**Searching among films with (110) faces for a target band gap**

This part of the report searches 13 films with (110) faces for one with a band gap of 3.09 eV, within 0.10 eV, and the band gap of each candidate is calculated in turn with r2SCAN in the unnamed plane-wave code.

The table below gives the mean nearest-neighbour distance for each candidate, taken from earlier calculations.

| candidate | crystal structure | film | mean nearest-neighbour distance (Å) |
|---|---|---|---|
| Cs2YAgF6(110) | Fm-3m | 13.3 Å | 2.3645 |
| Cd2Ge2As3P(110) | – | 8 Å, P at the surface | 2.4170 |
| LaAs(110) | rock salt | 6.6 Å | 3.0398 |
| ThGe2(110) | I4_1/amd | 4.3 Å | 2.7313 |
| Na2CdSi(110) | F-43m | 4.9 Å | 2.7670 |
| TiAlCu2(110) | P4mm | 10.3 Å | 2.4846 |
| InP(110) | zinc blende | 10.4 Å | 2.5363 |
| Mn2As2O7(110) | C2/m | 5.2 Å | 1.7557 |
| YNiBi(110) | half-Heusler | 11.3 Å | 2.6959 |
| TiO2(110) | P4_2/mnm | 13.0 Å | 1.8646 |
| Sc6As2S(110) | C2/m | 10.6 Å | 2.6206 |
| BN(110) | zinc blende | 15.3 Å | 1.5363 |
| ScN(110) | zinc blende | 8.6 Å | 2.0526 |

The choice of candidates was guided by earlier results for films with (110) faces, which show that those with a larger mean nearest-neighbour distance mostly have a smaller band gap.

Starting with Sc6As2S(110), the band gap comes out as 0.00 eV. This is too low, so the next candidate should have a smaller mean nearest-neighbour distance: BN(110), with a mean nearest-neighbour distance of 1.5363 Å, which gives 3.11 eV. Since this result lies within the tolerance, this crystal is the one being looked for, and the search was complete after two runs.